# Tuning the density of MgAg (CsCl type) by pressure

I want the pressure at which the density of MgAg (CsCl type) reaches 6.77 g/cm³, within 0.04 g/cm³. I calculate it with PBEsol in VASP. The available settings are 0, 4, 8 and 12 GPa, and nothing in between.

The first run, at 12 GPa, gives 7.02 g/cm³. Current result: too high. Because pressure raises the density, the next setting is 4 GPa. It gives 6.51 g/cm³.

A linear estimate gives about 8.1 GPa. I take 8 GPa, the nearest setting, and get 6.78 g/cm³. This result is within the tolerance, so no further runs are needed.

I collect all runs in the table below, earliest first.

| pressure (GPa) | density (g/cm³) |
|---|---|
| 12 | 7.02 |
| 4 | 6.51 |
| 8 | 6.78 |